Search among 10 films that contain nickel for a net spin moment per atom of 0.52 μB, within 0.06 μB. Each candidate is calculated separately with WC, using SIESTA. The geometries come from an earlier relaxation with PBEsol. The table gives the density of states near the Fermi level of the candidates, taken from earlier calculations.

```
candidate      crystal structure                    film  DOS within 0.2 eV of the Fermi level (states/eV per atom)
FeNi2(110)                I4/mmm                   3.5 Å                                                      1.096
CoNi3B2(110)                Fmm2                   3.6 Å                                                      0.908
CoNi(110)                 P4/mmm                  10.3 Å                                                      1.260
FeCo2Ni(100)               I-4m2                   5.2 Å                                                      1.112
NiCu(110)                   C2/m                   7.1 Å                                                      1.212
MnNi(110)              CsCl type                   4.1 Å                                                      0.589
MnNi3(111)                     –  8 Å, Ni at the surface                                                      1.133
Fe2Ni3Pt(110)             P4/mmm                   3.6 Å                                                      1.094
CoNiPd2(110)                Pmm2                   6.4 Å                                                      1.309
NiPt2(0001)            CdI2 type                   6.5 Å                                                      1.453
```

Among films that contain nickel, a higher density of states near the Fermi level has mostly gone with a smaller net spin moment per atom in earlier results. The search uses this as a guide.

We start with FeNi2(110). The result is 1.45 μB. The last result is too high, so the next candidate has a higher density of states near the Fermi level: NiPt2(0001), with 1.453 states/eV per atom. It gives 0.54 μB. This crystal meets the target 0.52 μB within the tolerance, so it is the one sought. The search ends after two runs.